Among 10 crystals that contain carbon, which one has a Debye temperature equal to 470.4 K, to within 30.0 K? We answer this by calculating the Debye temperature of candidates in turn, using r2SCAN+rVV10 in VASP 6.6.1. Earlier calculations have provided the volume per atom for every candidate. These are collected in the following table.

```
candidate          volume per atom (Å³)
SnC (zinc blende)                  16.0
Y6AlGaC2 (Fm-3m)                   23.0
NbC (rock salt)                    11.4
GeC (zinc blende)                  12.0
SiC (zinc blende)                  10.3
CO (rock salt)                      7.7
HfSiC2 (P-4m2)                     13.0
Si5Ge2C (P-42m)                    17.7
ZrC (rock salt)                    13.0
Si5C3 (P-43m)                      12.5
```

Among crystals that contain carbon, a larger volume per atom has mostly gone with a lower Debye temperature in earlier results, and this guides which candidate to try.

For the first candidate, NbC, we obtain a Debye temperature of 762.9 K. That is too high, so we turn to a crystal with a larger volume per atom: Si5Ge2C, whose volume per atom is 17.7 Å³. It gives 593.2 K. The straight line through the last pair of results reaches the target at a volume per atom of about 22.3 Å³. We therefore take Y6AlGaC2, whose volume per atom is 23.0 Å³, and find 447.9 K. With this result we have found the crystal sought, and the search ends.